To find out which biaxial strain in the (001) plane gives SiGe5 (Imm2) a volume per atom of 22.506 Å³, within 0.030 Å³, we carry out a series of r2SCAN calculations in the unnamed plane-wave code. Calculations are available only at the following settings: -0.75, 0, +0.75 and +1.5 %.

At 0 %, the first run gives 22.305 Å³.
With the result too low, we can rely on a simple physical fact: stretching a crystal usually gives it more volume. The setting that this suggests next is +1.5 %, and it gives 22.739 Å³.
A straight line through the last two runs reaches the target at about +0.69 %. The nearest available setting is +0.75 %, which gives 22.523 Å³.
At +0.75 % we obtain 22.523 Å³, which meets the target. The search needed three runs.